### A worked example: pressure and the volume per atom of ReSnTe2Se2 (Pm)

Our question: at what pressure does the volume per atom of ReSnTe2Se2 (Pm) reach 25.33 Å³, within 0.20 Å³? We answer it with r2SCAN+rVV10 calculations in VASP 6.6.1. We can only run the calculation at a fixed set of settings. These are 0, 1.5, 3 and 4.5 GPa.

We begin with a run at 4.5 GPa. It returns 23.47 Å³. Physics tells us that pressure lowers the volume per atom. The value is too low, so we step to 1.5 GPa. The result is 24.78 Å³. Draw a straight line through the last two runs. It reaches the target at about 0.2 GPa. The nearest available setting is 0 GPa. It gives 25.77 Å³. None of the settings gives a result within the tolerance. The target of 25.33 Å³ is bracketed by the neighbours 0 GPa and 1.5 GPa. Of these, 0 GPa comes closest, with 25.77 Å³. If we join the two results by a straight line, the target sits at about 0.7 GPa.

Here is the full list of runs. The order is the order of calculation.

| pressure (GPa) | volume per atom (Å³) |
|---|---|
| 4.5 | 23.47 |
| 1.5 | 24.78 |
| 0 | 25.77 |